Runs with PBEsol in Quantum ESPRESSO search for the pressure that brings the transverse speed of sound of AlRh (CsCl type) to 3.529 km/s, within 0.006 km/s. At 0, 1.5, 3 and 6 GPa a run is possible, and at no other setting.

Starting at 0 GPa yields 3.491 km/s. Run one took an extreme setting and fell short. Settings on one side are all that is left. Trying 1.5 GPa gives 3.525 km/s. Close enough to 3.529 km/s. The search stops after two runs.